Of 8 crystals of three elements, which reaches an effective hole mass of 0.253 mₑ, within 0.030 mₑ? Calculations with mBEEF in VASP 6.6.1 answer this, one candidate at a time. Structures were relaxed beforehand with HSE06.

Earlier calculations provide the minimum direct gap listed below for each candidate.

| candidate | structure | minimum direct gap (eV) |
|---|---|---|
| AlCuS2 | R-3m | 2.501 |
| NbBiO4 | I4_1/a | 3.446 |
| YCuS2 | R-3m | 2.814 |
| AgSbS | Pnma | 0.472 |
| GaCuS2 | R-3m | 1.757 |
| ScCuS2 | R-3m | 2.272 |
| Mg2PN3 | Cmc2_1 | 5.335 |
| LuNbO4 | I4_1/a | 4.343 |

The choice is guided by earlier results for crystals of three elements: a larger minimum direct gap usually comes with a larger effective hole mass.

The first candidate is ScCuS2, with an effective hole mass of 0.562 mₑ.

This is too high, so the next candidate has a smaller minimum direct gap: GaCuS2, with 1.757 eV. It gives 0.684 mₑ.

GaCuS2 gives a result further from the target, contrary to the rule of thumb. So more than minimum direct gap matters. Since the value exceeded the target, the next candidate had a smaller minimum direct gap. This was AgSbS (0.472 eV), which gave 0.246 mₑ.

The result is within the tolerance. This crystal is the one sought, found after three runs.